Using UPET with PET-OMat-S, we search for the strain along [001] under uniaxial stress at which the uniaxial stress of TaNbC2 (C2/m) comes to 3.49 GPa within 0.60 GPa. Runs are only possible at the following settings: -1.6, -0.8, +0.8 and +1.6 %.

A first calculation at -1.6 % yields -6.08 GPa. So far the value is too low. Since more stretching needs more tensile stress, the next run moves to the side that this points to, with -0.8 %, and gives -2.99 GPa. From a linear estimate based on the last two runs, the target lies at about +0.88 %. Running at +0.8 %, the nearest available setting, yields 3.16 GPa. With the result inside the tolerance around the target of 3.49 GPa, the search is complete.